### A search of crystals of four elements for a given formation energy

Exercise: which of 12 crystals of four elements has a formation energy of -3.0603 eV/atom, within 0.1000 eV/atom? The formation energy is calculated one candidate at a time with r2SCAN in VASP.

The table lists the mean nearest-neighbour distance of every candidate, taken from earlier calculations.

| candidate | structure | mean nearest-neighbour distance (Å) |
|---|---|---|
| Al6SbAs2P3 | Pm | 2.4087 |
| Y6ScInN8 | R-3m | 2.4015 |
| KLaNb2O6 | P4/mmm | 2.1698 |
| KSn2BiO6 | P4/mmm | 2.1807 |
| Ta3Nb3GaPt | R-3 | 2.6343 |
| Cs2Rb2Br2O | I4/mmm | 2.9646 |
| AlIn2BAs4 | Cm | 2.3270 |
| Zr2TaNbN4 | Cm | 2.2208 |
| AlGa2InSb4 | P1 | 2.6782 |
| Sr2TaSnO6 | P4/mmm | 2.1827 |
| Hf2TaVSi4 | Pmmm | 2.5880 |
| Ta4Fe4Bi3Sb | P-43m | 2.5922 |

The choice is guided by a trend seen in earlier results for crystals of four elements: a larger mean nearest-neighbour distance mostly comes with a higher formation energy.

Start with Y6ScInN8. The result is -1.7737 eV/atom. The result exceeds the target. We therefore choose KLaNb2O6, whose mean nearest-neighbour distance is smaller (2.1698 Å), and obtain -3.0456 eV/atom. The search therefore ends with this crystal.